## Locating the pressure at which CaCO3 (R-3c) reaches the wanted lattice parameter c

Goal: find the pressure at which the lattice parameter c of CaCO3 (R-3c) reaches 16.898 Å, within 0.040 Å. We run MACE-MPA-0 calculations in MACE. The setup allows runs at 0, 2, 4 and 6 GPa and at no other settings.

We start at 0 GPa and get 17.202 Å. We know that pressure usually shortens the lattice parameters. With the value too high, the next setting is 2 GPa, and it returns 16.887 Å. That is within the tolerance. The search takes two runs in total. We interpolate between runs and find that exactly 16.898 Å corresponds to about 1.93 GPa.